Among 14 crystals that contain lead, one is sought whose minimum direct gap equals 2.625 eV to within 0.100 eV. Calculations with PBE in FLEUR are made for a single candidate at a time. The search is guided by the mean atomic mass, which is already known for all candidates:

```
candidate  structure  mean atomic mass (u)
Sr2SnPbO6       C2/m                  59.7
Pb3TeSe2        Immm                 151.2
ZnPbTe2          R3m                 131.9
PbZrO3          P4mm                  69.3
ZrAl2PbO6        R32                  44.8
Pb2TeSe         R-3m                 155.2
Pb4Te3Se        R-3m                 161.3
Pb2TeS            Pm                 143.5
Pb2SeS          C2/m                 131.4
CdPbSeS          R3m                 107.7
MgPbO2        P4/nmm                  65.9
HfPbO3          P4mm                  86.7
SrTi2PbO6      Fm-3m                  48.7
Ca3PbF8       P4/mmm                  40.0
```

In earlier work on crystals that contain lead, those with a higher mean atomic mass were mostly found to have a smaller minimum direct gap. Candidates are picked with this in mind. First to be calculated is Ca3PbF8, with a minimum direct gap of 4.729 eV. Since the result is above the target, CdPbSeS is chosen next for its higher mean atomic mass of 107.7 u. Its result is 1.219 eV. Drawing a straight line through the two latest results gives a mean atomic mass of about 80.6 u. HfPbO3, with 86.7 u, is the nearest of those remaining and gives 2.672 eV. HfPbO3 meets the target with 2.672 eV, after three runs.